# Which of the crystals that contain sulfur has the wanted minimum direct gap?

Which of 10 crystals that contain sulfur has a minimum direct gap of 3.13 eV, within 0.06 eV? We calculate the minimum direct gap with r2SCAN0 in VASP, one candidate at a time. The crystal structures were relaxed beforehand with PBE+D3(BJ), a different method from the one used for these calculations. We already have the mean atomic mass for all candidates, as listed below.

\begin{tabular}{lrr}
\hline
candidate & structure & mean atomic mass (u) \\
\hline
ZrPtSe2S2 & Pm & 85 \\
W2Mo2SeS7 & Pm & 72 \\
Hf2TiSe3S3 & P3m1 & 82 \\
PtSnSe2S2 & Pm & 89 \\
SnS2 & CdI2 type & 61 \\
Ga3InSeS3 & P3m1 & 62 \\
ZrSnSeS3 & P3m1 & 64 \\
HfSnSeS3 & P3m1 & 79 \\
BiSbS3 & R3m & 85 \\
GaInSeS & P-6m2 & 74 \\
\hline
\end{tabular}

We can narrow the search with a trend seen in earlier results for crystals that contain sulfur: those with a higher mean atomic mass mostly have a smaller minimum direct gap.

We begin with BiSbS3. Its minimum direct gap comes out as 1.54 eV. Since the result is below the target, we look for a lower mean atomic mass. SnS2, at 61 u, gives 3.57 eV. The linear estimate from the last two results is a mean atomic mass of about 66 u. The closest remaining candidate is ZrSnSeS3, with 64 u, and it yields 3.00 eV. From a linear estimate, a mean atomic mass of about 63 u should hit the target. Of the remaining crystals, Ga3InSeS3 is closest at 62 u, and its result is 3.02 eV. The search ends without finding the crystal. As the rule guiding the search and the results so far suggest, its mean atomic mass should be between 61 u and 62 u. No candidate that has not yet been tried lies in this interval. Of the crystals computed, Ga3InSeS3 gave the closest value, 3.02 eV.